**Finding a chosen formation energy in one of the crystals of space group Fddd**

Which of 14 crystals of space group Fddd has a formation energy of −0.55 eV/atom, within 0.08 eV/atom? The formation energy is calculated for one candidate at a time, with PBE+U in VASP 6.6.1. Known mean atomic mass of each candidate:

```
candidate   mean atomic mass (u)
Ni2HgP2O8                  39.07
NaFePtO3                   53.65
Mn2CO4                     26.55
GdRu2B2                    76.20
Ti2MnAgF10                 32.04
Mg2VAg3O6                  43.26
BaGdAl3Au                  95.42
GdRe2B2                   110.26
NaTlFeO3                   55.20
EuIr2C2                   112.08
Mn2CdO4                    40.90
GdPt2Rh2                  150.65
BaGdAuSi3                  95.97
Mn2CdP2O10                 29.61
```

The search relies on earlier results for crystals of space group Fddd. In these, the formation energy is mostly higher where the mean atomic mass is higher. Starting candidate: NaTlFeO3, with −1.39 eV/atom. Too low. So the next pick has a higher mean atomic mass. BaGdAl3Au, with 95.42 u, gives −0.41 eV/atom. Too high. So the next pick has a lower mean atomic mass. GdRu2B2, with 76.20 u, gives −0.51 eV/atom. This crystal fits. The search is complete after three runs.